## Searching among crystals that contain gold for a crystal with a chosen Fermi velocity

Calculations at the LDA level in Quantum ESPRESSO are used here to find, one by one, which of 11 crystals that contain gold has a Fermi velocity of 11.586 ×10⁵ m/s, within 0.300 ×10⁵ m/s. These results rest on structures relaxed earlier with r2SCAN. Below, each candidate is listed with its known mean atomic mass.

| candidate | structure | mean atomic mass (u) |
|---|---|---|
| CoAuSn2 | P-3m1 | 123 |
| InAu3 | Pmm2 | 176 |
| Au3Pd | Pmm2 | 174 |
| GaAuSe2 | P-3m1 | 106 |
| GaAuS2 | P-3m1 | 83 |
| AgAu3 | Pmm2 | 175 |
| CuAu3 | Pmm2 | 164 |
| YNbCoAu | Amm2 | 109 |
| LaAu | Cmcm | 168 |
| NiAuO2 | R-3m | 72 |
| YTlAu2 | Heusler | 172 |

For crystals that contain gold, earlier results indicate that Fermi velocity is mostly higher where mean atomic mass is higher. The search uses this to pick candidates.

The search begins with NiAuO2, which gives 2.730 ×10⁵ m/s. Since the result is too low, InAu3 is chosen next for its higher mean atomic mass of 176 u, and it gives 11.455 ×10⁵ m/s. This crystal is the one that was looked for, and the search ends here.